The minimum direct gap of La2BeSb2Te (P-6m2) is to be brought to 1.23 eV, within 0.02 eV, by choosing the pressure. Each run is an r2SCAN calculation in the unnamed code. Only 0, 1.5, 3 and 6 GPa may be used as settings for the runs.

A first calculation at 3 GPa yields 1.02 eV.

This is too low, and one run does not show which way to go, so a second run is made at 0 GPa. It gives 1.22 eV.

That lies within the tolerance, and the search is complete after two runs.